For MnPSe3 (R-3), the pressure is varied until the lattice parameter c comes to 18.38 Å, within 0.10 Å. The calculations use rev-vdW-DF2 in VASP. Calculations are limited to 0, 2, 4 and 8 GPa.

A first calculation at 0 GPa yields 19.72 Å.

The result so far is too high, and pressure usually shortens the lattice parameters. This points to 4 GPa. Result: 18.45 Å.

This is within the tolerance, and the search ends after two runs.